Which of 8 crystals that contain carbon has a mean nearest-neighbour distance of 2.191 Å, within 0.004 Å? Candidates are calculated one at a time with PET-OMat-S using UPET 0.3.1. The mean atomic masses of all candidates are known in advance. They are shown below.

| candidate | structure | mean atomic mass (u) |
|---|---|---|
| Nb2C | Fd-3m | 65.94 |
| HfTi3CN3 | Amm2 | 47.02 |
| Pd4BC | I422 | 74.75 |
| Ta4PtSnC4 | P3m1 | 108.56 |
| LuScC3N6 | Cm | 30.91 |
| TaRuC2 | P4/mmm | 76.51 |
| CrMoCN | P3m1 | 43.49 |
| HfSn3C4 | P-43m | 72.83 |

Among crystals that contain carbon, a higher mean atomic mass usually goes with a larger mean nearest-neighbour distance. The search uses this to pick the next candidate.

1. The first crystal tried is CrMoCN, with a mean nearest-neighbour distance of 2.091 Å.
2. This is too low. So a crystal with a higher mean atomic mass is next: HfTi3CN3, with 47.02 u. It gives 2.155 Å.
3. The result is below the target. The next candidate should have a higher mean atomic mass. That is Nb2C, at 65.94 u, which gives 2.195 Å.

The result is within the tolerance of the target. This crystal is the answer, found after three runs.